**Screening crystals that contain rhodium by density of states near the Fermi level**

Which of the 10 crystals that contain rhodium has a density of states near the Fermi level of 0.62 states/eV per atom, within 0.03 states/eV per atom, is found by calculating candidates in turn with r2SCAN in the unnamed plane-wave code. Known in advance for every candidate: the mean atomic mass.

```
candidate,structure,mean atomic mass (u)
LiZn2Rh,Heusler,60
Ag3Rh,P-6m2,107
TiAl2Rh,P3m1,51
Al4CoNi2Rh,Pmmm,48
SrRhAs,P6_3/mmc,88
YRh2,cubic Laves,98
Ta3Rh,Cu3Au type,161
PtRhIr2,I4/mmm,171
RhO2,rutile,45
Al3CoRhRu,Amm2,57
```

For crystals that contain rhodium, earlier results indicate that the density of states near the Fermi level is mostly higher where the mean atomic mass is higher. The choice of candidates follows this trend.

First candidate: TiAl2Rh, with 0.92 states/eV per atom. The last result is too high, so the next candidate has a lower mean atomic mass: RhO2, with 45 u. It gives 0.60 states/eV per atom. The result is within the tolerance, so this is the crystal that was looked for.